My question here is simple: what biaxial strain in the (001) plane brings the density of Al2CdTe2Se2 (C2) to 4.72 g/cm³, give or take 0.02 g/cm³? To find out, I ran PBEsol calculations in VASP. Only the following settings could be computed: -3, -1.5, 0, +1.5 and +3 %.

I began with -3 %, which gives 4.99 g/cm³. So far the value was too high. It is well established that stretching a crystal usually lowers its density, so the next setting to try was -1.5 %, and it gave 4.91 g/cm³. A straight line through the last two runs reaches the target at about +2.1 %. The nearest setting available is +1.5 %, and it gives 4.72 g/cm³. Since this is within the tolerance, there was no need for another run.